### Finding the pressure that gives AlB4As2N3 (Cm) the wanted density

The goal is a density of 3.37 g/cm³ for AlB4As2N3 (Cm), within 0.02 g/cm³. We vary the pressure and calculate each setting with r2SCAN+D3(BJ) in VASP 6.6.1. We can run the calculations only at 0, 1, 2, 3 and 4 GPa.

At 0 GPa, the first calculation yields 3.27 g/cm³.

With the value too low, we turn to 1 GPa, because pressure raises the density. This run gives 3.38 g/cm³.

That is within the tolerance, so no further runs are needed.

Interpolation between the runs places an exact 3.37 g/cm³ at roughly 0.91 GPa.